Surface energy across films with (010) faces that contain molybdenum: looking for a match

Goal: among 11 films with (010) faces that contain molybdenum, one with a surface energy of 2.43 J/m², within 0.07 J/m². I run SevenNet-0 in SevenNet on the candidates one after the other.

From earlier calculations I already have the mean nearest-neighbour distance of each candidate:

```
candidate,crystal structure,film,mean nearest-neighbour distance (Å)
IrMoO5(010),Amm2,9.9 Å,1.9011
WMoSi4(010),Cmmm,11.8 Å,2.5706
WMo(010),Cmmm,8.9 Å,2.6595
Ta2WMo(010),Immm,6.9 Å,2.7122
NbMo(010),Cmmm,13.8 Å,2.7554
WMoSi3Ge(010),Amm2,6.9 Å,2.5581
TiMo(010),Cmmm,9.3 Å,2.6740
W5Mo(010),Cmmm,4.5 Å,2.5018
WMo3(010),Cmmm,11.1 Å,2.6573
VMo2Si5Ge(010),Cm,4.5 Å,2.4914
TaNbW2Mo2(010),Amm2,4.5 Å,2.6137
```

Among films with (010) faces that contain molybdenum, a larger mean nearest-neighbour distance has mostly gone with a higher surface energy in earlier results, so I let that guide the choice. The first candidate is WMoSi3Ge(010), and its surface energy comes out as 1.09 J/m². Below target. Next candidate: NbMo(010), mean nearest-neighbour distance 2.7554 Å, which is larger. It gives 2.38 J/m². Good enough: this crystal meets the target, and it took two runs.